### Solution: the strain along [1-100] under uniaxial stress needed for a given minimum optical phonon frequency of TaN (WC type)

Problem: find the strain along [1-100] under uniaxial stress for which the minimum optical phonon frequency of TaN (WC type) is 512.3 cm⁻¹, within 2.0 cm⁻¹. Method: calculations with PBEsol, carried out in the unnamed code. We are restricted to runs at 0, +0.75, +1.5 and +2.25 %.

We start at 0 %. The result is 532.6 cm⁻¹. Next comes +0.75 %, which gives 524.3 cm⁻¹. It is chosen because the first run, made at the extreme setting, gave a value that was too high, so only settings on the opposite side are left to try. The linear estimate from the last two runs is about +1.83 %. The closest setting we can use is +1.5 %, and there the result is 516.5 cm⁻¹. From a straight line through the two latest points, the target should be near +1.90 %. At +2.25 %, the nearest possible setting, we get 508.6 cm⁻¹. The search ends without a match. The results for +1.5 % and +2.25 %, which sit next to each other among the available settings, lie on either side of 512.3 cm⁻¹, and neither is within the tolerance. The best of them is +2.25 % with 508.6 cm⁻¹. A straight line between them meets the target near +1.90 %.

Every calculation mentioned above appears in the table below, listed in the order it was run.

| strain (%) | min. optical phonon at Γ (cm⁻¹) |
|---|---|
| 0 | 532.6 |
| 0.75 | 524.3 |
| 1.5 | 516.5 |
| 2.25 | 508.6 |